This entry searches 16 crystals that contain zinc for a Young's modulus of 56.20 GPa. A deviation of 7.00 GPa is accepted. Each candidate is calculated in turn with MACE-MPA-0 in MACE. The table below lists one value per candidate. That value is the formation energy, taken from earlier calculations.

| candidate | structure | formation energy (eV/atom) |
|---|---|---|
| Mg5ZnSe6 | C2/m | -1.1039 |
| Zn2Pt | antifluorite | -0.3624 |
| Mg2ZnCdAgAu | P3m1 | -0.2227 |
| MgZnO2 | Cmmm | -2.1452 |
| Mg3Zn5Se8 | Pm | -0.9149 |
| Sc2ZnO4 | spinel | -3.0595 |
| Zn2Al3InO8 | R-3m | -2.4472 |
| MnZnCd2Te4 | Cm | -0.3972 |
| Zn2Cd2SO3 | P4/mmm | -0.9794 |
| Zn2Hg2SeS3 | R3m | -0.4415 |
| Zn3Ag3GeSn | Pm | 0.0723 |
| ZnCdHgTe3 | Cm | -0.3866 |
| Zn4Si2GeSnN8 | P1 | -0.4700 |
| Zn2BeHg2O5 | C2/m | -1.0614 |
| Mg2ZnBeTe4 | R3m | -0.6177 |
| ZnCd4O5 | I4/m | -1.1853 |

Earlier results for crystals that contain zinc show a trend. Those with a higher formation energy mostly have a lower Young's modulus. This guides the choice of candidate.

First, Zn3Ag3GeSn is calculated. It gives 20.73 GPa. This is below the target. The next candidate should have a lower formation energy. The choice is ZnCdHgTe3 (-0.3866 eV/atom), which gives 39.62 GPa. The linear estimate from the last two results is a formation energy of roughly -0.7894 eV/atom. Mg3Zn5Se8, with -0.9149 eV/atom, is the closest of those left, and its result is 55.83 GPa. With this result the search is complete after three runs. This crystal is the answer.